The question here is at which pressure the lattice parameter a of CuSbBr4 (P2/m) reaches 6.105 Å, to within 0.010 Å. We answer it with LDA calculations in VASP. The set of possible runs is fixed: 0, 1, 2 and 4 GPa.

Starting at 4 GPa, the result is 5.936 Å. The current value is too low. It is known that pressure usually shortens the lattice parameters, so 1 GPa is the sensible next step. The run at 1 GPa gives 6.106 Å. That is close enough to the target of 6.105 Å, and the search stops after two runs.